Runs with PET-OMat-S in UPET determine the share of N replaced by Ge at which NbN (I4_1md) has a distance to the site's neighbours of 2.479 Å, within 0.010 Å. Runs are possible at 0, 5.56, 10 and 25 % only.

A first run at 10 % returns 2.439 Å. Too low so far. Since one run cannot show the direction, the search tries 0 % next, which gives 2.251 Å. The direction was wrong. The next run, at 25 % on the opposite side, gives 2.480 Å. The value falls within the tolerance of the target, which ends the search.

All runs appear below in the sequence in which they were carried out.

```
share replaced (%)  mean distance to neighbours (Å)
10                                            2.439
0                                             2.251
25                                            2.480
```